Zr5HfN6 (P-6m2): strain normal to the plane against biaxial strain in the (11-20) plane

The task is to find the biaxial strain in the (11-20) plane for which the strain normal to the plane of Zr5HfN6 (P-6m2) equals -0.6 %, allowing 0.1 %. Runs are done with PBE in VASP. Only -2.4, -1.2, +1.2 and +2.4 % can be run, and nothing else is available.

The first calculation, at -2.4 %, comes out at 1.4 %. -1.2 % next, because the value is too high and a crystal that is stretched in a plane usually gets thinner across it. Result: 0.7 %. From a linear estimate the target lies at about +1.0 %. The run at +1.2 %, as near as is available, gives -0.6 %. Inside the tolerance, so search finished. Total: three runs.

All runs described above are listed below in the order in which they were made.

```
strain (%)	normal strain (%)
-2.4	1.4
-1.2	0.7
1.2	-0.6
```